What biaxial strain in the (001) plane gives Ta3WMo4N4 (P4mm) the wanted density

Aim of these runs: find the biaxial strain in the (001) plane at which the density of Ta3WMo4N4 (P4mm) comes to 13.161 g/cm³ within 0.030 g/cm³. Method: PET-MAD-S 1.6, program: UPET. Runs are possible at -1.5, -0.75, 0, +0.75 and +1.5 % only, so I have to work with those points.

Starting point: +1.5 %, giving 12.891 g/cm³. The last result is too low, and stretching a crystal usually lowers its density. I therefore chose 0 % as the next setting. Result: 13.152 g/cm³. This is close enough to 13.161 g/cm³, and the search ends.